The volume per atom of TaNb2VN4 (Pmm2) is to be brought to 9.964 Å³, within 0.010 Å³. The required pressure is found by runs with PBEsol, done in VASP. No settings other than 0, 3, 6 and 9 GPa can be used for the runs.

The first run is made at 3 GPa. It gives 10.043 Å³.

9 GPa is chosen next. The reason is that the current value is too high and pressure lowers the volume per atom. The run at 9 GPa gives 9.879 Å³.

A straight line through the last two results points to about 5.9 GPa. The closest available setting, 6 GPa, gives 9.960 Å³.

The run at 6 GPa gives 9.960 Å³. The target is met. The search took three runs.